# The volume per atom of Zn2CdHgTe4 (R3m) as a function of biaxial strain in the (0001) plane

Using Stillinger-Weber in LAMMPS 22 Jul 2025, we search for the biaxial strain in the (0001) plane that gives Zn2CdHgTe4 (R3m) a volume per atom of 31.45 Å³, within a tolerance of 0.04 Å³. Only the settings 0, +0.75, +1.5 and +2.25 % can actually be computed here.

We start at 0 % and get 30.96 Å³. The current value is too low. From physics, stretching a crystal usually gives it more volume, so the search moves on to +1.5 %. The result is 31.47 Å³. This is within the tolerance, and no further runs are needed.